Among 13 crystals that contain selenium, we looked for a crystal whose maximum zone-centre phonon frequency without LO shift came to 302 cm⁻¹, to within 9 cm⁻¹, running PBEsol in VASP for one candidate at a time. The mean atomic mass of every candidate was already known and was listed as follows.

```
candidate	structure	mean atomic mass (u)
Hg5SeS4	I-4m2	121.02
Cd3TeSeS	Imm2	95.98
Mg3CdSe3S	R3m	56.79
LiZnPSe4	I-4	59.88
ScCuSeS	Pmm2	54.88
CdCuAgSiSe4	I-4	78.47
TiSe2	P4_2/mnm	68.60
CdPbTeSe	R3m	131.55
SrHfSb2Se2	P4mm	111.26
Mg6ZnSe7	R-3m	54.57
AlAuSe2	P-3m1	95.47
HfSe2	P2_1/c	112.14
NaGaSe2	R-3m	62.66
```

Among crystals that contain selenium, earlier results showed a higher mean atomic mass mostly going with a lower maximum zone-centre phonon frequency without LO shift, and that guided which candidate we picked. The first candidate was LiZnPSe4, and its maximum zone-centre phonon frequency without LO shift came out as 425 cm⁻¹. The value was too high. Next came Cd3TeSeS, a crystal with a higher mean atomic mass (95.98 u), and it gave 247 cm⁻¹. The linear estimate from the last two results gave a mean atomic mass of about 84.83 u for the target. Nearest among the rest was CdCuAgSiSe4, at 78.47 u, with a result of 395 cm⁻¹. A straight line through the last two results put the target at a mean atomic mass of about 89.47 u. Of the crystals left, AlAuSe2 came nearest, with 95.47 u, and it gave 300 cm⁻¹. This was the crystal we wanted, so we stopped there.